### Screening crystals that contain gallium for a prescribed band gap

Among 10 crystals that contain gallium, we look for one with a band gap of 0.786 eV within 0.040 eV. The band gap is calculated for one candidate at a time with r2SCAN in VASP. Structure relaxation had been done separately with PBEsol. The table gives the known mean atomic mass for every candidate.

\begin{tabular}{lrr}
\hline
candidate & structure & mean atomic mass (u) \\
\hline
Ga6As5P & P3m1 & 68.7 \\
Al2GaBN4 & Cm & 23.8 \\
Ga3SbP2 & Imm2 & 65.5 \\
GaIn2Sb3 & P3m1 & 110.8 \\
Al2GaInSb4 & Pmm2 & 90.7 \\
Ga2SbAs & P3m1 & 84.0 \\
YGaSn & P-62m & 92.4 \\
AlGaIn2Se6 & Cm & 80.0 \\
Al3Ga3AsN5 & Cm & 36.3 \\
Al2Ga2SbAs3 & Fmm2 & 67.5 \\
\hline
\end{tabular}

We rely on a trend found in earlier results for crystals that contain gallium. A higher mean atomic mass there mostly comes with a smaller band gap. This trend informs which candidate to try.

For Al2GaBN4, the first candidate, the band gap is 3.924 eV. Since the value is too high, Al2GaInSb4 is taken next for its higher mean atomic mass of 90.7 u. The result is 0.780 eV. The result agrees with the target of 0.786 eV within the tolerance. This crystal is the one looked for.